Identification of a crystal with a prescribed net spin moment per atom among crystals that contain vanadium

A net spin moment per atom of 0.15 μB, within 0.01 μB, is sought among 13 crystals that contain vanadium. For this purpose, the candidates are calculated individually with SIESTA 5.4.2 at the LDA level. The geometries were not relaxed in these calculations but had been optimized earlier with r2SCAN.

The following table lists the density of states near the Fermi level of the candidates as determined in earlier calculations.

| candidate | structure | DOS within 0.2 eV of the Fermi level (states/eV per atom) |
|---|---|---|
| V4CrN5 | I4/m | 0.78 |
| Sr2TiVO6 | P4/mmm | 0.26 |
| Ba2TiVO6 | P4/mmm | 0.26 |
| Ti3VN4 | Pm-3m | 0.57 |
| BaSrHfVO6 | F-43m | 0.34 |
| VPt4Ge | P-6m2 | 0.97 |
| V2Co4Si3Ge | Amm2 | 0.90 |
| HfVO4 | P4/mmm | 0.43 |
| ZrTi2VN4 | C2/m | 0.46 |
| BaSrZrVO6 | F-43m | 0.34 |
| TiVO4 | I-4m2 | 0.53 |
| TiVPb2O6 | P4/mmm | 0.26 |
| Ca2TiVO6 | P4/mmm | 0.26 |

Candidates were chosen with reference to earlier results for crystals that contain vanadium, which show that a higher density of states near the Fermi level mostly goes with a larger net spin moment per atom.

For Ba2TiVO6, the first candidate, the net spin moment per atom is calculated to be 0.06 μB. This result is too low, so a crystal with a higher density of states near the Fermi level is taken next: TiVO4, with a density of states near the Fermi level of 0.53 states/eV per atom. It gives 0.15 μB. This is within the tolerance of the target, 0.15 μB, and this crystal is therefore identified as the one sought. The search ended after two runs.